Here we search among crystals. There are 11 films with (110) faces to choose from. We want an ionisation energy of 4.2 eV (within 0.1 eV). Each calculation uses SIESTA with AM05 and covers one candidate.

Each candidate's band gap is known from earlier calculations. The table lists them.

| candidate | crystal structure | film | band gap (eV) |
|---|---|---|---|
| RbNaHI(110) | P4mm | 6.1 Å | 3.576 |
| CsRbI2(110) | – | 11 Å, Rb at the surface | 3.689 |
| InN(110) | zinc blende | 8.9 Å | 0.563 |
| YInP2(110) | – | 8 Å, Y at the surface | 0.516 |
| ZrNF(110) | half-Heusler | 5.5 Å | 2.490 |
| NaBr(110) | rock salt | 8.4 Å | 3.962 |
| GaAs(110) | zinc blende | 22.0 Å | 0.801 |
| ZnSnSb2(110) | I-42d | 4.4 Å | 0.584 |
| CsKI2(110) | – | 11 Å, K at the surface | 3.610 |
| YSc2N3(110) | I4/mmm | 4.6 Å | 0.259 |
| CsTlI2(110) | – | 11 Å, Tl at the surface | 2.801 |

For films with (110) faces, past results show a trend. When the band gap is larger, the ionisation energy is mostly higher as well. We let this guide the search.

We start with GaAs(110). The result is 4.8 eV. Since the value exceeds the target, the next candidate should have a smaller band gap. This is YSc2N3(110), at 0.259 eV, which yields 2.6 eV. Draw a straight line through the last two results. It puts the target at a band gap of about 0.653 eV. Of the candidates left, ZnSnSb2(110) comes nearest, at 0.584 eV. It gives 4.7 eV. From a straight line through the last two results, we expect the target near a band gap of 0.507 eV. Among those left, YInP2(110) is nearest, with 0.516 eV. There we get 4.3 eV. This crystal meets the target, 4.2 eV, and we stop after four runs.